Calculations with PET-MAD-S 1.6 in UPET 0.3.1 were made to find at which biaxial strain in the (0001) plane the maximum zone-centre phonon frequency without LO shift of MgGeN2 (P3m1) would come to 845.1 cm⁻¹, with a tolerance of 0.8 cm⁻¹. Calculations could be performed at -0.5, 0, +0.5 and +1 %, and at these settings alone.

The first run, at 0 %, gave 850.2 cm⁻¹. As the result lay above the target and the direction was not yet known, a second run was made at -0.5 %. This gave 855.5 cm⁻¹. A linear estimate from the last two runs placed the target near +0.48 %. The run was made at the nearest available setting, +0.5 %, and gave 844.9 cm⁻¹. It fell within the tolerance, so the search stopped at this point.